At which strain along [010] under uniaxial stress does ZrTi3O8 (C222) have a volume per atom of 12.172 Å³, within 0.004 Å³? This is determined with rigid-ion Morse calculations in LAMMPS 22 Jul 2025. The available settings are limited to 0, +0.5, +1 and +1.5 %. No other values can be run.

Starting at 0 % gives 12.146 Å³. The current value is too low, and stretching a crystal usually gives it more volume. The search therefore moves to +0.5 %. The result there is 12.172 Å³. With this result inside the tolerance, the search ends. It took two runs.